**A chosen effective hole mass sought among single layers**

It was to be found which of 9 single layers reaches an effective hole mass of 0.530 mₑ, within 0.010 mₑ. For this, the candidates were calculated one at a time with LDA, using FLEUR MaX-R8.1. Structural relaxation had been carried out beforehand with PBE. The table below gives the band gap for each candidate, as obtained in earlier calculations.

```
candidate    band gap (eV)
La2MnTe2Se2            0.6
AuI                    2.0
WTeSe                  1.3
BiSbI6                 2.2
MnBi2Te2Se2            0.4
AuCl                   2.2
AuBr                   2.0
HfSeS                  0.7
SnSeS                  0.8
```

Earlier results for single layers show that those with a larger band gap mostly have a larger effective hole mass, and this was used to guide the choice of candidates. For La2MnTe2Se2, the first candidate, the effective hole mass came out as 0.434 mₑ. To bring the result up, HfSeS was taken next, as its band gap of 0.7 eV is larger. It gave 0.196 mₑ. The rule of thumb did not hold for HfSeS: its result lies further from the target. So more than the band gap counts, and further candidates were calculated. To bring the result up, WTeSe was taken next, as its band gap of 1.3 eV is larger. It gave 0.529 mₑ. With this value the target of 0.530 mₑ is reached within the tolerance, and this crystal was taken as the answer after three runs.